## The biaxial strain in the (110) plane at which MnCoSn4 (I422) reaches a target density

The aim is to find the biaxial strain in the (110) plane that gives MnCoSn4 (I422) a density of 8.086 g/cm³, to within 0.010 g/cm³. We run calculations with MACE-MPA-0 in MACE 0.3.16 to find it. Only the following settings are possible for the runs: 0, +0.75, +1.5 and +2.25 %.

At 0 %, the first run gives 8.342 g/cm³. The result was too high, so the setting had to change. From physics, stretching a crystal usually lowers its density. This points to +0.75 %, which gave 8.256 g/cm³. Fitting a straight line to the last two runs, we expect the target at about +2.23 %. We run at +2.25 %, as close as we can get. The result is 8.092 g/cm³. This is within the tolerance of the target, so the search ends.